## Setting the density of AlGaInAs3 (P3m1) through the biaxial strain in the (0001) plane

Runs with PBE in VASP are to find the biaxial strain in the (0001) plane at which the density of AlGaInAs3 (P3m1) is 5.073 g/cm³, within 0.020 g/cm³. Only -4.5, -3, -1.5 and 0 % are available as settings.

Run 1, at 0 %, gives 4.720 g/cm³.
The result so far is too low, and stretching a crystal usually lowers its density. -3 % is therefore next and gives 4.947 g/cm³.
The last two points, joined by a straight line, give about -4.7 %. Closest available is -4.5 %, giving 5.066 g/cm³.
That meets the target of 5.073 g/cm³ within tolerance after three runs. Search complete.